The aim of this search is the biaxial strain in the (001) plane that brings the minimum direct gap of ScAlN2 (C2/m) to 1.47 eV within 0.01 eV. All runs use PBEsol in VASP. Runs are possible only at 0, +1, +2 and +3 %, so the answer has to come from these settings.

My first calculation was at 0 %. The result is 1.62 eV. Since the first value, taken at one end of the available settings, was too high, the remaining candidates all lie on a single side. Next comes +2 %, and it gives 1.47 eV. That is close enough to the target of 1.47 eV, and the search ends here.